Among 10 crystals of space group P4mm that contain platinum, the aim is to find a crystal with a lattice parameter a of 3.80 Å, within 0.04 Å. The calculations use PBE in the unnamed code and treat one candidate at a time.

The mean atomic mass of each candidate is already known and is listed below.

```
candidate      mean atomic mass (u)
Hf2Pt3Ir3B2                  154.05
Mn3Co3Pt2                     91.47
Zr2Pt3Ir3B2                  136.60
MnFeCo2Ni2Pt2                 92.02
Al5NiPt2Ru2                   78.59
NiPtRu3Si5                    69.74
Ti2Pt3Ir3B2                  127.93
TiPdPt2                      136.11
Fe2Co2Au3Pt                  126.94
Mn2Pt3Ir3B2                  129.34
```

For crystals of space group P4mm that contain platinum, earlier results indicate that the mean atomic mass and the lattice parameter a tend to rise together: a higher mean atomic mass mostly means a larger lattice parameter a. The choice of candidates follows this.

The search starts with Mn2Pt3Ir3B2, which gives a lattice parameter a of 4.15 Å. With the value too high, a candidate with a lower mean atomic mass follows. Mn3Co3Pt2, whose mean atomic mass is 91.47 u, gives 3.79 Å. This crystal is the one that was looked for, and the search ends after two runs.